## Finding a crystal with a required electron affinity among sheets that contain tin

We wish to identify which of 11 sheets that contain tin comes within 0.100 eV of an electron affinity of 4.700 eV. Each candidate is calculated separately in Quantum ESPRESSO with rev-vdW-DF2. We start from earlier calculations, which provide the band gap of each candidate. The following table summarizes them.

```
candidate                       form  band gap (eV)
ZrSn3S8                 single layer          0.663
SnPbO2                  single layer          2.433
SnBiSbTe4    turned 180°, Te over Sb          0.489
Hf4TiSnS12                  2 layers          0.456
GeSnO2                  single layer          1.779
GeSn2Se6                single layer          0.451
Sn2BiSb3Te8             single layer          0.671
SnH4N2F2                    2 layers          3.262
Sn2SeS3                 single layer          0.950
ZrSnF6                  single layer          4.884
GeSnPCl                     2 layers          1.007
```

Earlier results for sheets that contain tin show that those with a larger band gap mostly have a smaller electron affinity. We use this trend to guide our choice.

To begin with, we calculate GeSnO2 and find an electron affinity of 4.026 eV.

This is too low, so we next choose a crystal with a smaller band gap: GeSnPCl, whose band gap is 1.007 eV. It gives 4.758 eV.

This crystal meets the target within the tolerance, which concludes the search.